The density of 12 crystals of space group I-4 is to be calculated with optB88-vdW in VASP 6.6.1, one candidate at a time, until one meets 5.128 g/cm³ within 0.100 g/cm³. For each candidate, the mean atomic mass is already available, as shown in the following table.

| candidate | mean atomic mass (u) |
|---|---|
| AlGaCuAgTe4 | 97.3 |
| NaGa2AgTe4 | 97.6 |
| BeAu2SnS4 | 81.2 |
| Li2BeSnS4 | 33.7 |
| BeAg2SnS4 | 59.0 |
| Al4SeC2S | 30.4 |
| Na2BeSnS4 | 37.7 |
| In4SeC2S | 74.3 |
| AlInCu2Te4 | 97.4 |
| SiGeO4 | 27.5 |
| GeCO4 | 24.8 |
| Ga4SeC2S | 51.7 |

The choice of candidates was guided by earlier results for crystals of space group I-4, in which a higher mean atomic mass mostly came with a higher density.

The first calculation, for In4SeC2S, yields 5.631 g/cm³. The value exceeds the target, so the next candidate has a lower mean atomic mass. This is Ga4SeC2S, with 51.7 u, and it gives 5.104 g/cm³. This crystal therefore meets the target of 5.128 g/cm³, which completes the search after two runs.